The task is to find the share of P replaced by Sb that brings the lattice parameter a of AsP (R3m) to 3.9779 Å, within 0.0200 Å, using PBEsol in GPAW 26.7.0. Before guessing, remember that the setting can only be 0, 25, 50, 75 and 100 %, because those are the runs we are able to do.

Our first run is at 100 %, and it returns 4.0575 Å. Look at where we started: an end of the range, and the value was already too high. Only one direction is left, so we go to 75 %, which gives 3.9641 Å. So we are within the tolerance of the target and can stop here. An interpolation between the runs gives about 78.7 % as the setting for exactly 3.9779 Å.